The task in this entry is to find, among 11 crystals that contain lutetium, one whose band gap is 1.20 eV within 0.10 eV. Each candidate is calculated separately with AM05 in SIESTA. The structures used here had been relaxed beforehand with r2SCAN, not with the method of the calculations themselves. Known beforehand is the mean atomic mass of each candidate. It is listed here.

| candidate | structure | mean atomic mass (u) |
|---|---|---|
| LuTaPb2O6 | P4/mmm | 86.63 |
| LuPb2AsO6 | P4/mmm | 76.03 |
| LaLuO3 | P3m1 | 72.38 |
| LuYAl2O6 | P2_1/c | 41.38 |
| LuScAl2O6 | P2_1/c | 36.99 |
| Lu2S3 | R-3c | 89.22 |
| LuAgSe2 | P2_12_12_1 | 110.20 |
| LuTaO4 | P2/c | 69.99 |
| LuAlO3 | Imma | 49.99 |
| Lu2YSc3O9 | P3m1 | 47.85 |
| LuYSi2O7 | C2/m | 39.28 |

Among crystals that contain lutetium, a higher mean atomic mass has mostly gone with a smaller band gap in earlier results. I let this guide which candidate to try.

For Lu2S3, the first candidate, the result is 2.29 eV.

Too high. I therefore pick LuAgSe2, whose mean atomic mass is higher at 110.20 u, and obtain 1.22 eV.

This crystal meets the target of 1.20 eV, so the search ends here.